This page follows a search among 9 crystals of three elements for a band gap of 1.90 eV, within 0.06 eV. Each candidate gets its own mBJ calculation in VASP 6.6.1. The crystal structures used here are relaxed beforehand with HSE06.

For each candidate we already know the mean atomic mass, as listed below.

```
candidate                  mean atomic mass (u)
MgVO2 (C2/m)                                 27
AlCuS2 (I-42d)                               39
TiGeO3 (cubic perovskite)                    34
Cd6SeS5 (P-62m)                              76
Li2CO3 (P6_3/mmc)                            12
GaAgO2 (R-3m)                                52
ZnAl2Se4 (I-42m)                             62
TaCd2N3 (C2/m)                               75
SrSnO3 (I4/mcm)                              51
```

Earlier results for crystals of three elements suggest a rule of thumb. If the mean atomic mass is higher, the band gap is mostly smaller, and this steers the search.

We start with Li2CO3, which gives 6.84 eV. Too high, so we pick Cd6SeS5, with a higher mean atomic mass of 76 u, and get 1.88 eV. So this crystal is the one we look for, found after two runs.